How to pick, from crystals of three elements, a crystal with a given minimum direct gap

This search asks which of 12 crystals of three elements reaches a minimum direct gap of 6.12 eV, with a tolerance of 0.20 eV. The calculations use TPSS in VASP 6.6.1 and treat the candidates one by one. For these calculations we started from crystal structures that had been relaxed with r2SCAN.

The following table lists the candidates together with their mean atomic mass, which is already known.

| candidate | structure | mean atomic mass (u) |
|---|---|---|
| Mg3Zn2O5 | C2/m | 28 |
| CaTiO3 | cubic perovskite | 27 |
| MgZnO2 | P3m1 | 30 |
| BaCu2O2 | I4_1/amd | 59 |
| ZnRh2O4 | spinel | 48 |
| AlPO4 | P6_422 | 20 |
| AlPO4 | C222_1 | 20 |
| HfSnO4 | I4_1md | 60 |
| BaTiO3 | I4/m | 47 |
| WTeO6 | Cmmm | 51 |
| Si5GeN8 | Pm | 23 |
| HfTi3O8 | Cmmm | 38 |

A helpful pattern comes from earlier results for crystals of three elements: when the mean atomic mass is higher, the minimum direct gap is mostly smaller. We use this to decide where to look. Our first choice is CaTiO3. Its minimum direct gap turns out to be 2.47 eV. Since the result is too low, the next candidate should have a lower mean atomic mass. AlPO4 (P6_422), at 20 u, gives 6.07 eV. With this result we have found the crystal we were after, and no further calculations are needed. In total, the search for 6.12 eV took two runs.